### Selecting among phosphorus-doped crystals by substitution energy

For 11 phosphorus-doped crystals, the substitution energy is calculated with r2SCAN in the unnamed plane-wave code, candidate by candidate, until one reaches 5.8 eV within 0.2 eV. Earlier calculations provide the change in volume per atom for the candidates as follows.

| candidate | crystal structure | defect | change in volume (%) |
|---|---|---|---|
| BiVO4 | I4_1/amd | P-doped, cell of 36 atoms | 6.211 |
| Mg2Zn2HgSe5 | I-4m2 | P-doped, cell of 50 atoms | -0.284 |
| Nb4CN2 | I-4m2 | P-doped, cell of 35 atoms | 2.675 |
| KCSN | Pbcm | P-doped, cell of 32 atoms | 4.396 |
| ZnGa2O4 | spinel | P-doped, cell of 28 atoms | 5.004 |
| Cu2GeSe2S | Cmc2_1 | P-doped, cell of 36 atoms | -0.229 |
| CdHgTeS | P-4m2 | P-doped, cell of 32 atoms | -0.396 |
| Si3GeC2 | Cmc2_1 | P-doped, cell of 24 atoms | -1.527 |
| ZrB2 | P6/mmm | P-doped, cell of 24 atoms | 2.687 |
| Si2Ge5Sn | P3m1 | P-doped, cell of 32 atoms | -1.771 |
| MgZn2Cd2S5 | R3m | P-doped, cell of 40 atoms | 0.484 |

The choice of candidate follows a trend from earlier results for phosphorus-doped crystals: where the change in volume per atom is larger, the substitution energy is mostly higher as well.

1. Calculation of P-doped Si3GeC2 comes first and gives -0.5 eV.
2. To raise the result, the search moves to a larger change in volume per atom, choosing P-doped BiVO4 (6.211 %). Its result is 5.8 eV.

With this value inside the tolerance, the crystal is the one sought, and the workflow finishes after two runs.